**Selecting from crystals of two elements by volume per atom**

Which of 9 crystals of two elements reaches a volume per atom of 17.8 Å³, within 0.6 Å³? We answer this with PBE in the unnamed plane-wave code, calculating one candidate at a time.

Each candidate comes with a known mean atomic mass, listed below.

```
candidate,structure,mean atomic mass (u)
Al4P,I4/mmm,27.78
PbC,Cmmm,109.61
Al4N3,Pm,21.42
TiAs3,Cu3Au type,68.16
TiTl2,fluorite,152.21
CsRh2,cubic Laves,112.91
Sn3Br2,P-3m1,103.19
OsO,P6/mmm,103.11
TaP,zinc blende,105.96
```

The search draws on a trend from earlier results: crystals of two elements with a higher mean atomic mass mostly have a larger volume per atom. CsRh2 comes first and gives a volume per atom of 21.8 Å³. Since the value is too high, we move to a lower mean atomic mass and calculate OsO (103.11 u), which yields 12.4 Å³. The last two results, joined by a straight line, point to a mean atomic mass of about 108.74 u. Of the candidates left, PbC lies closest with 109.61 u. It gives 17.4 Å³. This is the crystal the search looks for, so the search stops.